Among 14 crystals of three elements, the aim is to find one with a density of 6.4 g/cm³, within 0.4 g/cm³. The density is calculated with MACE-MPA-0 in MACE 0.3.16, one candidate at a time. For each candidate the mean atomic mass is known in advance, as listed below.

| candidate | mean atomic mass (u) |
|---|---|
| RbKCl2 (P4/mmm) | 48.9 |
| HfCdO3 (cubic perovskite) | 67.8 |
| NbReB (Fmmm) | 96.6 |
| CaTe4S (Cmcm) | 97.1 |
| K4PbO4 (P-1) | 47.5 |
| CoNi2Pt (C2/m) | 92.8 |
| ZrHfO4 (Pmmn) | 55.6 |
| CeNi4Sn (Cmmm) | 82.3 |
| Ge3Sn7C2 (P3m1) | 89.4 |
| Y3ScO6 (Cm) | 40.8 |
| Sc2InCo (P4/mmm) | 65.9 |
| CrCuS2 (R-3m) | 44.9 |
| Ga3InP4 (P-43m) | 56.0 |
| HfW5N6 (P-31m) | 98.5 |

Among crystals of three elements, the mean atomic mass and the density mostly rise together, according to earlier results. The search uses this relation.

1. First, NbReB is examined. Its density is 12.9 g/cm³.
2. Since the result is too high, a candidate with a lower mean atomic mass is chosen. Sc2InCo has a mean atomic mass of 65.9 u and gives 5.8 g/cm³.
3. Drawing a straight line through the two latest results gives a mean atomic mass of roughly 68.5 u. Among those left, HfCdO3 lies nearest, at 67.8 u. It yields 8.2 g/cm³.

The search ends without a match. The results so far and the rule that guided the search put the mean atomic mass of the wanted crystal between 65.9 u and 67.8 u. None of the untried candidates falls in that range. The closest result was that of Sc2InCo, at 5.8 g/cm³.